At what strain along [110] under uniaxial stress is the mean nearest-neighbour distance of Sr2CuI2O2 (I4/mmm) equal to 2.5057 Å, within 0.0010 Å? We answer with LDA runs in SIESTA 5.4.2. We may compute the crystal at -2.4, -1.6, -0.8 and 0 % and at no other setting.

At 0 %, the first run gives 2.5204 Å. With the value too high and given that stretching a crystal usually moves its atoms apart, the search moves to -0.8 %. Result: 2.5129 Å. By a straight line through the last two runs, the target lies at about -1.57 %. Running -1.6 %, the closest available, yields 2.5056 Å. This matches 2.5057 Å within the tolerance, which ends the search.

For reference, all runs of this exercise are tabulated below in the order performed.

| strain (%) | mean nearest-neighbour distance (Å) |
|---|---|
| 0 | 2.5204 |
| -0.8 | 2.5129 |
| -1.6 | 2.5056 |